Thickness of a film with (0001) faces as a control parameter for the band gap of SiO2 (P3_121)

Calculations with PBE in GPAW are used to locate the thickness of a film with (0001) faces at which SiO2 (P3_121) has a band gap of 3.708 eV, within 0.010 eV. Calculations are available only at 5.5, 7.4, 9.2 and 11 Å.

The initial run is made at 9.2 Å and gives 3.655 eV.

A value below the target after one run leaves the direction open, so the next run is placed at 7.4 Å. The result is 3.567 eV.

Since the step took the result further from the target, the next run goes the opposite way, to 11 Å. The result is 3.703 eV.

This lies within the tolerance, and the search ends after three runs.